## Locating the pressure at which PbTiO3 (P4mm) reached the desired minimum direct gap

Calculations with LDA in SIESTA 5.4.2 were made to find at which pressure the minimum direct gap of PbTiO3 (P4mm) would come to 1.37 eV, with a tolerance of 0.02 eV. Only the settings 0, 5, 10 and 20 GPa were open to calculation.

The first run, at 5 GPa, gave 1.60 eV.

As the result lay above the target and the direction was not yet known, a second run was made at 20 GPa. This gave 1.38 eV.

This result met the target of 1.37 eV within the tolerance, which ended the search after two runs.